The aim is to find which of 15 films with (11-20) faces has a surface energy of 0.56 J/m², to within 0.07 J/m². The surface energy is calculated for one candidate at a time with PBE in Quantum ESPRESSO 7.5. For reference, the table below lists the mean nearest-neighbour distance of every candidate from previous calculations.

| candidate | crystal structure | film | mean nearest-neighbour distance (Å) |
|---|---|---|---|
| ZrC(11-20) | R3m | 4.9 Å | 2.070 |
| MgZnCdO3(11-20) | P3m1 | 9.4 Å | 2.038 |
| Al4AuPd(11-20) | R-3m | 4.2 Å | 2.547 |
| Ga5BiSb4(11-20) | R3m | 4.4 Å | 2.661 |
| YScAlN3(11-20) | P3m1 | 6.4 Å | 2.008 |
| BeGeAsP(11-20) | R3m | 3.8 Å | 2.196 |
| TiSiC2(11-20) | P6_3mc | 4.8 Å | 1.873 |
| TiBeB(11-20) | P-6m2 | 9.8 Å | 2.020 |
| BeCdHgTe3(11-20) | P3m1 | 6.7 Å | 2.621 |
| LaGaO3(11-20) | R-3c | 8.4 Å | 2.039 |
| Pb2TeSe(11-20) | R-3m | 6.8 Å | 3.077 |
| GaIn2SbP2(11-20) | P3m1 | 8.5 Å | 2.533 |
| VMnBi2(11-20) | P-3m1 | 6.3 Å | 2.772 |
| GeSn3C2(11-20) | P3m1 | 3.8 Å | 2.190 |
| FeSb(11-20) | NiAs type | 8.0 Å | 2.564 |

The choice is guided by earlier results for films with (11-20) faces: in these, the surface energy is mostly lower where the mean nearest-neighbour distance is larger. The first candidate is BeCdHgTe3(11-20), with a surface energy of 0.13 J/m². Too low, so GaIn2SbP2(11-20) is chosen next for its smaller mean nearest-neighbour distance of 2.533 Å. Its result is 0.33 J/m². Since this lies below the target, the next candidate is BeGeAsP(11-20), with a smaller mean nearest-neighbour distance of 2.196 Å. It gives 0.58 J/m². With this result the crystal sought has been found, and the search ends.